### Using the thickness of a film with (110) faces to bring the ionisation energy of GaSb (zinc blende) to a wanted value

Suppose we need GaSb (zinc blende) with an ionisation energy of 4.559 eV, within 0.007 eV. Which thickness of a film with (110) faces achieves this? Calculations with LDA in SIESTA 5.4.2 will tell. Calculations are available only at the following settings: 4.3, 8.6, 12.8 and 17.1 Å.

The first run, at 17.1 Å, gives 4.539 eV. Since the opening run sat at an end of the available settings and fell short of the target, the search can move in one direction only. The next candidate is 8.6 Å, which yields 4.608 eV.

The results at 8.6 Å and 17.1 Å bracket the target. At 12.8 Å, in between, we obtain 4.556 eV. Here the result meets the target within the tolerance, and the search is complete after three runs.